**Target Young's modulus among crystals that contain tin**

Goal: a Young's modulus of 261 GPa, within 9 GPa, among 9 crystals that contain tin. One candidate per run, calculated with MACE-MPA-0 in MACE 0.3.16.

Earlier calculations give the volume per atom of each candidate:

| candidate | structure | volume per atom (Å³) |
|---|---|---|
| Ti2GeSnO8 | Pmmm | 10.96 |
| TiSiSn2O8 | C2/m | 10.87 |
| LiTbSn | half-Heusler | 24.12 |
| Cu4PdSn | C2 | 14.14 |
| Ge2SnTeSe2 | P3m1 | 26.89 |
| FeCo2Sn3 | Cmmm | 17.25 |
| SnSO | P2_13 | 15.97 |
| Si7Sn | P-43m | 22.22 |
| Sr3Ti2SnO9 | P-3m1 | 12.74 |

For crystals that contain tin, the Young's modulus is mostly lower where the volume per atom is larger, according to earlier results. The next candidate is chosen on this basis.

LiTbSn comes first and gives 77 GPa.

Too low. A candidate with a smaller volume per atom is next, Cu4PdSn (14.14 Å³), which gives 92 GPa.

To raise the result, TiSiSn2O8 is tried, with a smaller volume per atom of 10.87 Å³. It gives 278 GPa.

A straight line through the last two results puts the target at a volume per atom of about 11.17 Å³. Of the remaining candidates, Ti2GeSnO8 comes nearest (10.96 Å³) and gives 259 GPa.

This crystal is the match, found after four runs.